# Tuning the elastic constant C11 of SiS2 (CdI2 type) by share of Si replaced by Zr

We want the share of Si replaced by Zr at which SiS2 (CdI2 type) has an elastic constant C11 of 219.3 GPa, to within 4.0 GPa. To find it we run r2SCAN+D3(BJ) in VASP 6.6.1 at several settings. Runs are possible only at 0, 25, 75 and 100 %.

The first run, at 75 %, gives 147.1 GPa. That is too low, and a single run does not tell us which way to go, so we make a second run at 100 %. It gives 143.8 GPa. Wrong direction. So we turn around and try 0 %, which gives 218.4 GPa. That meets the target of 219.3 GPa within the tolerance, so no further runs are needed.